Setting the strain normal to the plane of Ge (P6_3/mmc) by varying the biaxial strain in the (0001) plane

We search for the biaxial strain in the (0001) plane at which the strain normal to the plane of Ge (P6_3/mmc) equals 0.74 % within 0.07 %, using PBE in CP2K. Runs can only be done at -2, -1, +1 and +2 %. Nothing in between is available.

Starting at +2 %, the calculation returns -0.74 %. We know that a crystal that is stretched in a plane usually gets thinner across it. With the value so far too low, the next setting to try is -1 %. It gives 0.33 %.

A straight line through the last two runs reaches the target at about -2.1 %. The nearest available setting is -2 %, which gives 0.70 %. The run at -2 % gives 0.70 %, which meets the target, after three runs in total.